Using PBEsol in the unnamed plane-wave code, I searched for the pressure at which Mg3Zn2CdO6 (P3m1) has a lattice parameter c of 14.899 Å, to within 0.010 Å. The available runs cover 0, 2.5, 5 and 7.5 GPa and nothing in between.

My first calculation is at 0 GPa. It gives 15.028 Å. With the value too high, I used what is known from physics: pressure usually shortens the lattice parameters. That pointed me to 2.5 GPa, and the run gave 14.960 Å. A linear estimate gives about 4.7 GPa. The nearest available setting is 5 GPa, and there the value is 14.895 Å. That is close enough, so no further runs were needed.